Which of these 14 crystals of three elements reaches a transverse speed of sound of 2.054 km/s? A miss of up to 0.060 km/s is allowed. We compute the transverse speed of sound of one candidate after another, using GFN1-xTB in tblite. We start from the mean atomic mass, which is known for all candidates:

\begin{tabular}{lr}
\hline
candidate & mean atomic mass (u) \\
\hline
Ti3SeS2 (P-6m2) & 48 \\
Si21Ge2Sn (Cmm2) & 36 \\
Al2GaAs3 (Cm) & 58 \\
AlGa2As3 (C222) & 65 \\
Cu2HgBr4 (I-42m) & 92 \\
Si2Ge3Sn (I-4m2) & 65 \\
Si6Ge5Sn (P31m) & 54 \\
In7AsP6 (Cm) & 76 \\
Ga4SbAs3 (P6\_3mc) & 78 \\
Al4AsP3 (Amm2) & 34 \\
Si2Ge3Sn (P3m1) & 65 \\
AlGa2As3 (I-4m2) & 65 \\
In5SbP4 (I-4) & 82 \\
Ga3In2P5 (C2) & 59 \\
\hline
\end{tabular}

Earlier results for crystals of three elements show a pattern. Those with a higher mean atomic mass mostly have a lower transverse speed of sound. This guides our choice. The first candidate is AlGa2As3 (I-4m2). Its transverse speed of sound comes out at 2.481 km/s. Too high. The next candidate should have a higher mean atomic mass. We take In7AsP6 (76 u), which gives 2.213 km/s. A straight line through the last two results puts the target at a mean atomic mass of about 83 u. Of the candidates left, In5SbP4 comes nearest, at 82 u, and it gave 2.038 km/s. So this crystal is the one sought. We stop here.